Search over 9 crystals that contain silicon. Target effective electron mass: 0.389 mₑ within 0.005 mₑ. Each candidate is a separate PBEsol calculation in GPAW. Earlier calculations give the band gap for every candidate. These values are listed here.

```
candidate            band gap (eV)
ZrSi2Ge3N8 (C2)               1.72
Na2SrSiS4 (P-42_1m)           2.80
SiSnSe4 (C2)                  0.95
ZnSiO3 (R-3c)                 2.40
HfSiO4 (C2/c)                 4.33
CsAlSiO4 (Pnc2)               3.83
Mg2SiO4 (P-3m1)               4.65
Be2SiGeAsP3 (P1)              0.61
HfSi2GeO8 (C2/m)              3.12
```

The search relies on earlier results for crystals that contain silicon. In these, the effective electron mass is mostly larger where the band gap is larger.

The first candidate is SiSnSe4. Its effective electron mass comes out as 0.358 mₑ. That is too low. Next comes a crystal with a larger band gap: ZrSi2Ge3N8, at 1.72 eV. It gives 0.348 mₑ. Unexpected: ZrSi2Ge3N8 ends up further from the target. The band gap is not the whole story. The search continues. With the result below the target, we try ZnSiO3, whose band gap of 2.40 eV is larger. Its result is 0.308 mₑ. The result for ZnSiO3 moved away from the target, against the rule of thumb. The band gap is not all that counts. The search goes on. Since the value is too low, HfSi2GeO8 follows. Its band gap of 3.12 eV is larger. The calculation gives 0.386 mₑ. This is the crystal that was looked for. The search ends here.